For TaVH (Cm), the biaxial strain in the (001) plane is sought at which the volume per atom comes to 10.820 Å³, with a tolerance of 0.010 Å³. Each run uses PBEsol as implemented in GPAW. The available runs are restricted to the settings -3, -2, -1 and 0 %.

The search starts at 0 %, where the result is 11.082 Å³.

As the current value is too high and stretching a crystal usually gives it more volume, the search moves to −1 %. The result there is 11.016 Å³.

The last change went the right way but fell short, so the next run is made further on, at −2 %. It gives 10.924 Å³.

Drawing a straight line through the two most recent results gives about −3.1 % for the target. The run at −3 %, the nearest available setting, gives 10.823 Å³.

With this result the target of 10.820 Å³ is met within the tolerance, and the search ends.